### Share of Hf replaced by Zr as a means of setting the band gap of HfO2 (P2_1/c)

At which share of Hf replaced by Zr does the band gap of HfO2 (P2_1/c) come to 3.580 eV, to within 0.020 eV? Calculations with LDA in VASP 6.6.1 are used to answer this. The calculations start from structures that had already been relaxed at the r2SCAN level. Calculations are available only at the following settings: 0, 25, 50, 75 and 100 %.

The first run, at 50 %, gives 3.680 eV.

Being too high, this value calls for a second run, since the direction cannot be inferred from one point. At 25 % the result is 3.741 eV.

From the last two runs, a linear estimate puts the target at about 91 %. Of the settings available, 100 % lies closest, and there the result is 3.539 eV.

Linear estimation from the two latest results suggests a setting of about 85 %. The nearest one available, 75 %, returns 3.587 eV.

This value meets the target of 3.580 eV within the tolerance, which concludes the search.

The following table records every run discussed here, in the sequence of execution.

```
share replaced (%),band gap (eV)
50,3.680
25,3.741
100,3.539
75,3.587
```